### The band gap of crystals of space group Cm that contain phosphorus and the selection of a candidate

In this section, 12 crystals of space group Cm that contain phosphorus were searched for one with a band gap of 1.58 eV to within 0.08 eV. The runs were made one after another with mBJ in VASP 6.6.1. The atomic positions and cells had been relaxed with PBE before the present calculations were made. The values of the mean atomic mass, known in advance for each candidate, are collected below.

| candidate | mean atomic mass (u) |
|---|---|
| Ga5Sb2As2P | 77 |
| Al3Ga2InP6 | 43 |
| GaIn5Sb2As3P | 95 |
| AlInSbP | 74 |
| In4SbAsP2 | 90 |
| Al5Sb2As2P | 56 |
| Al4GaSbP4 | 42 |
| Al2B4P5N | 22 |
| Al2GaIn2P5 | 51 |
| Al4SbAsP2 | 46 |
| In2SbP | 96 |
| Ga6PN5 | 43 |

Previous results had indicated that, among crystals of space group Cm that contain phosphorus, a higher mean atomic mass usually meant a smaller band gap, and candidates were chosen with this in view.

The search began with In4SbAsP2, which gave 0.30 eV. Too low a value led to Al2GaIn2P5, whose mean atomic mass of 51 u was lower. The calculation gave 2.38 eV. A straight line through the two most recent results met the target at a mean atomic mass of about 66 u. Since AlInSbP came nearest with 74 u, it was taken next and gave 1.07 eV. The result fell short of the target, and a candidate with a lower mean atomic mass was chosen, Al5Sb2As2P at 56 u. This gave 1.54 eV. It was thus the crystal that had been looked for, with a result matching the target of 1.58 eV.